Calculations with LDA, carried out in VASP 6.6.1, are used to find the pressure at which Si3SnO8 (R3m) has a band gap of 3.23 eV, to within 0.01 eV. At settings other than 0, 2.5, 5 and 7.5 GPa, no runs could be done.

The search begins at 2.5 GPa, where the result is 3.28 eV. The value lies above the target. To establish the direction of change, a further run is made at 7.5 GPa, which yields 3.32 eV.

The direction of the previous step is reversed, and the calculation at 0 GPa gives 3.23 eV. The deviation from the target is now within the tolerance, and the search is concluded.